This search fixes the pressure for which Si2GeSn3N8 (Cm) reaches a mean nearest-neighbour distance of 1.9158 Å, give or take 0.0010 Å. Calculations: PET-OMAD-S, UPET. The setup allows runs at 0, 2.5, 5 and 10 GPa and at no other settings.

We start at 5 GPa and get 1.9032 Å. The value so far is too low. Since pressure usually brings the atoms closer together, the next run moves to 2.5 GPa, which gives 1.9096 Å.

Drawing a straight line through the last two points puts the target near 0.1 GPa. At 0 GPa, the nearest option, we obtain 1.9164 Å. That is within the tolerance. The search takes three runs in total.